Setting the density of CoPt5Si2Ge (Pm) by variation of biaxial strain in the (001) plane

The biaxial strain in the (001) plane giving a density of 15.255 g/cm³ ± 0.020 g/cm³ for CoPt5Si2Ge (Pm) is sought. Runs are made with PBEsol in VASP 6.6.1. Runs are possible only at the following settings: -1, 0, +1 and +2 %.

The search begins at +1 %, which gives 15.139 g/cm³. Result so far: too low. It is known that stretching a crystal usually lowers its density. Accordingly, 0 % was run next and gave 15.256 g/cm³. This is within the tolerance, and the search ends. The interpolated setting for 15.255 g/cm³ is about +0.01 %.